## Identifying a crystal with a set band gap among crystals of space group Imm2

Using VASP with PBEsol, band gap is calculated candidate by candidate to find which of 13 crystals of space group Imm2 reaches 2.343 eV within 0.100 eV.

From earlier calculations, the mean nearest-neighbour distance of every candidate is already known and is given in the following table.

| candidate | mean nearest-neighbour distance (Å) |
|---|---|
| GaIn4As5 | 2.56 |
| ZrHfTi2O8 | 1.96 |
| Mg2SiH2O5 | 1.47 |
| MgSc2ZnAl2O8 | 1.96 |
| Sn5Te2Se2S | 2.95 |
| NbMoN2 | 2.18 |
| In3AsPN | 2.40 |
| Si3Ge | 2.36 |
| LaScAl2O6 | 1.96 |
| AlGa4In2P7 | 2.40 |
| AlGaTlP3 | 2.41 |
| Al4GaN5 | 1.90 |
| ZrSi2Ge2C | 2.18 |

Guided by earlier results for crystals of space group Imm2, in which a larger mean nearest-neighbour distance mostly accompanies a smaller band gap, the search picks candidates accordingly. First in line is Si3Ge, with a band gap of 0.264 eV. A smaller mean nearest-neighbour distance is needed, and Al4GaN5 (1.90 Å) is calculated next, returning 3.058 eV. Next is ZrHfTi2O8, whose mean nearest-neighbour distance of 1.96 Å is larger. Its result is 2.342 eV. Matching the target of 2.343 eV, this crystal is the one sought, found after three runs.